### On the biaxial strain in the (001) plane required for a given mean nearest-neighbour distance in ZrO2 (P2_1/c)

This page records a search for the biaxial strain in the (001) plane that brings the mean nearest-neighbour distance of ZrO2 (P2_1/c) to 2.084 Å (tolerance 0.002 Å), using LDA as implemented in CP2K. Runs can be carried out at 0, +0.75, +1.5 and +2.25 % and at no other settings.

The value obtained at 0 %, the starting point, is 2.070 Å.

So far the value is too low. It is known that stretching a crystal usually moves its atoms apart. The search therefore continues with +1.5 %, and the result is 2.087 Å.

The target lies between the results at 0 % and +1.5 %, so the next run is at +0.75 %, which gives 2.079 Å.

Between the adjacent settings +0.75 % and +1.5 %, the results bracket the target of 2.084 Å, yet both lie outside the tolerance. The best available choice is therefore +1.5 %, which gives 2.087 Å. By linear interpolation, the target corresponds to about +1.22 %.

The runs described above are listed below in the order in which they were carried out.

```
strain (%)  mean nearest-neighbour distance (Å)
0                                         2.070
1.5                                       2.087
0.75                                      2.079
```